### Finding the biaxial strain in the (111) plane that gives AlAs (zinc blende) a set minimum direct gap

The question is which biaxial strain in the (111) plane brings the minimum direct gap of AlAs (zinc blende) to 1.28 eV, within 0.02 eV. Each run uses WC in FLEUR. Before these calculations, each structure was relaxed with PBE. Only the settings -1, 0, +1 and +2 % are available for runs.

A first calculation at 0 % yields 1.66 eV. That is too high, and one run does not show which way to go. A second run at +1 % gives 1.47 eV. On a straight line through the last two points, the target lies at about +2.0 %. A run at the nearest setting, +2 %, gives 1.28 eV. That meets the target of 1.28 eV within tolerance. The search stops here, after three runs.